Biaxial strain in the (111) plane required for a given density of MnNi2Sn (Heusler)

The objective is a density of 9.25 g/cm³ for MnNi2Sn (Heusler), to within 0.02 g/cm³, by adjusting the biaxial strain in the (111) plane. Each run is an LDA calculation in VASP 6.6.1. Calculations are available only at the following settings: -1.6, -0.8, 0, +0.8 and +1.6 %.

The starting point is 0 %. The result there is 9.45 g/cm³.

With the result too high, the next setting is chosen on the side indicated by physics: stretching a crystal usually lowers its density. The run at +1.6 % returns 9.25 g/cm³.

This meets the tolerance, and the search is complete after two runs.